At which pressure does the density of ZrTi2VSi4 (Pmm2) reach 5.14 g/cm³, within 0.03 g/cm³? I answered this with PBEsol calculations in Quantum ESPRESSO 7.5. I have 0, 4, 8 and 16 GPa to choose from when setting up runs, and nothing in between.

Starting at 16 GPa, I get 5.47 g/cm³. The result so far is too high. Since pressure raises the density, I moved to 8 GPa, which gives 5.13 g/cm³. This meets the target of 5.14 g/cm³ within the tolerance, and I stopped after two runs. For exactly 5.14 g/cm³, interpolation between the runs gives about 8.24 GPa.